**Searching crystals of space group R-3 for a given band gap**

The search covers 11 crystals of space group R-3, looking for a band gap of 4.68 eV give or take 0.20 eV. Each candidate is calculated in turn, with HSE06 in VASP 6.6.1. The structures used here were relaxed in advance at the rev-vdW-DF2 level.

The table lists the mean atomic mass of each candidate, which is already known.

| candidate | mean atomic mass (u) |
|---|---|
| TiNb2Se6 | 78.6 |
| FeBr3 | 73.9 |
| CdPSe3 | 76.1 |
| MnGeO3 | 35.1 |
| LiCoPO4 | 23.0 |
| FePTe3 | 93.9 |
| TiW2Se6 | 98.8 |
| GeSiO3 | 29.7 |
| GaPSe3 | 67.5 |
| CrBr3 | 72.9 |
| MnPSe3 | 64.6 |

In earlier results for crystals of space group R-3, the band gap was mostly smaller where the mean atomic mass was higher. This rule, limited to crystals of space group R-3, informs the selection.

The search starts with MnPSe3, whose band gap comes out at 2.15 eV. That is too low, so next comes a crystal with a lower mean atomic mass: LiCoPO4, at 23.0 u. It gives 4.57 eV. This is the crystal that was looked for, so the search ends here.